# Which strain along [010] under uniaxial stress gives CoMoGe2 (P2_1) the mean nearest-neighbour distance we want?

At which strain along [010] under uniaxial stress does the mean nearest-neighbour distance of CoMoGe2 (P2_1) reach 2.4089 Å, to within 0.0005 Å? Calculations with PET-OMAD-S in UPET 0.3.1 can answer that. Not every setting is open to calculation. Runs can be carried out at -1, 0, +1 and +2 % only.

A first calculation is made at 0 %. It returns 2.4067 Å. The result so far is too low, and physics points the way: stretching a crystal usually moves its atoms apart. Moving accordingly to +1 % gives 2.4090 Å. With that, the target of 2.4089 Å is met within the tolerance after two runs. Interpolated between the calculated points, the setting for exactly 2.4089 Å comes to about +0.96 %.